At which pressure does the change in volume per atom of SrTiN2 (P4/nmm) come to -12.3 %, within 0.4 %? We answer this with calculations using MACE-MPA-0+D3(BJ) in MACE 0.3.16. We restrict the calculations to the settings 5, 10, 15 and 20 GPa, since the setup admits no others.

At 10 GPa, the first calculation yields -7.5 %. This is too high, and one run does not show which way to go, so we make a second run at 5 GPa. It gives -4.1 %. Drawing a straight line through the last two results, we expect the target at about 17.1 GPa. The run at 15 GPa, the nearest setting, yields -10.2 %. A straight line through the two latest runs points to about 18.4 GPa. The closest available setting, 20 GPa, returns -12.5 %. With this result inside the tolerance around the target of -12.3 %, the search concludes after four runs.